## Searching crystals that contain aluminium for a target formation energy

We search 12 crystals that contain aluminium for a formation energy of −2.894 eV/atom, within 0.100 eV/atom, calculating one candidate at a time with PBEsol in SIESTA. The mean atomic mass is known for each crystal, and we list it below:

\begin{tabular}{lrr}
\hline
candidate & structure & mean atomic mass (u) \\
\hline
Mn6ZnAlC2 & P4/mmm & 45 \\
KNb2AlO6 & I-42m & 35 \\
AlIn4SbP4 & I-4 & 73 \\
Al2SnO5 & Cmcm & 32 \\
AlGa2InAsP3 & Ima2 & 56 \\
AlH2F & P4/mmm & 12 \\
Al2GaInP4 & Pm & 45 \\
YSc3AlN5 & Imm2 & 32 \\
ScAl2InO6 & R3 & 31 \\
Al4CuW & Cmme & 59 \\
ScAlSeS2 & P2/m & 43 \\
Al3P2N & Cmc2\_1 & 26 \\
\hline
\end{tabular}

For crystals that contain aluminium, earlier results tell us something useful: when the mean atomic mass is higher, the formation energy is mostly higher too. So we let the mean atomic mass steer the search.

We start with Al2SnO5, and its formation energy comes out at −2.565 eV/atom. Since we're above the target, we try ScAl2InO6, with its lower mean atomic mass of 31 u. It gives −2.920 eV/atom. This crystal fits −2.894 eV/atom, and the search ends here after two runs.